Calculations with revPBE in SIESTA 5.4.2 are made one candidate at a time to find which of 9 crystals that contain lead has a minimum direct gap of 3.373 eV, within 0.090 eV. The crystal structures had been relaxed beforehand with PBE. The table below gives the known mean atomic mass of each candidate.

```
candidate           mean atomic mass (u)
HfAl2PbO6 (R32)                    53.56
CdPbTe2 (R3m)                     143.70
CaAl4PbSe8 (P422)                  70.50
TiAl2PbO6 (P4/mmm)                 40.50
HgPbSeS (R3m)                     129.71
CaAl4PbTe8 (P422)                  98.29
SrTi2PbO6 (I-42m)                  48.65
CaAl4PbS8 (P422)                   43.69
Pb4SeS3 (R-3m)                    125.49
```

Earlier results for crystals that contain lead show that a higher mean atomic mass mostly comes with a smaller minimum direct gap. This trend guides the choice of candidates.

The calculation for CaAl4PbSe8, chosen first, gives a minimum direct gap of 2.749 eV.

The value lies below the target, so CaAl4PbS8, whose mean atomic mass is lower at 43.69 u, is calculated next. It gives 3.310 eV.

This lies inside the tolerance, which identifies this crystal as the one sought.